Which of these 13 crystals that contain tin has a formation energy of −0.66 eV/atom, within 0.03 eV/atom? The formation energy is calculated with PBE+D3(BJ) in GPAW 26.7.0, one candidate at a time. For each candidate, the volume per atom is known from earlier calculations:

<table>
<tr><th>candidate</th><th>structure</th><th>volume per atom (Å³)</th></tr>
<tr><td>Sn3SeS5</td><td>R3</td><td>22.958</td></tr>
<tr><td>ZrSnS4</td><td>P2/m</td><td>22.192</td></tr>
<tr><td>TaSnSe2S2</td><td>P2/m</td><td>22.767</td></tr>
<tr><td>Sn3Se5S</td><td>R3</td><td>24.967</td></tr>
<tr><td>SnPbAs2</td><td>R3m</td><td>33.587</td></tr>
<tr><td>Mo3SnSe2S6</td><td>P3m1</td><td>18.923</td></tr>
<tr><td>Sn5Se3S7</td><td>P3m1</td><td>23.323</td></tr>
<tr><td>HfSn2Se4S2</td><td>Cm</td><td>24.400</td></tr>
<tr><td>ZnSnSe2</td><td>R3m</td><td>26.724</td></tr>
<tr><td>TaSnTe4</td><td>P3m1</td><td>28.502</td></tr>
<tr><td>GeSnAs2</td><td>P3m1</td><td>29.309</td></tr>
<tr><td>SnPBr</td><td>P3m1</td><td>26.210</td></tr>
<tr><td>SnSbBr</td><td>P3m1</td><td>31.201</td></tr>
</table>

For crystals that contain tin, earlier results point to a simple pattern: the volume per atom and the formation energy tend to rise together. A larger volume per atom mostly means a higher formation energy, and the choice follows from that. The first crystal calculated is GeSnAs2. Its formation energy is 0.08 eV/atom. To bring the value down, a crystal with a smaller volume per atom is needed. Mo3SnSe2S6, with a volume per atom of 18.923 Å³, gives −0.68 eV/atom. That is close enough to −0.66 eV/atom, which makes this the crystal the search was after.